**Ta2O5 (Pmmn): setting the band gap by biaxial strain in the (010) plane**

Search log for Ta2O5 (Pmmn): which biaxial strain in the (010) plane gives a band gap of 2.450 eV, with a tolerance of 0.010 eV? Each point is a PBE calculation in VASP. Of all possible settings, only 0, +0.75, +1.5 and +2.25 % can be used in a run.

A first run is made at 0 % and gives 2.298 eV. Since the opening run already used the extreme setting and fell short, the search can only move one way from here. Running +1.5 % next: 2.419 eV. That step went the right way but not far enough, so the next run goes further, to +2.25 %. It gives 2.476 eV. Outcome: nothing within tolerance. Results for the neighbouring settings +1.5 % and +2.25 % lie on either side of 2.450 eV. +2.25 % comes closest with 2.476 eV, and a straight line between the two reaches the target at about +1.91 %.